This search looks for the biaxial strain in the (100) plane that brings the mean nearest-neighbour distance of AlInP2 (P-4m2) to 2.434 Å within 0.001 Å, using Quantum ESPRESSO with PBEsol. You can choose from 0, +0.8, +1.6 and +2.4 %. Other settings cannot be run.

Our first setting is +2.4 %, which gives 2.441 Å. The result so far is too high. Since stretching a crystal usually moves its atoms apart, the next run moves to +0.8 %, which gives 2.427 Å.

Going by a straight line through the two latest results, the target should be at roughly +1.60 %. So we take +1.6 %, the nearest available, and obtain 2.434 Å. This meets the target within the tolerance. The search took three runs in total.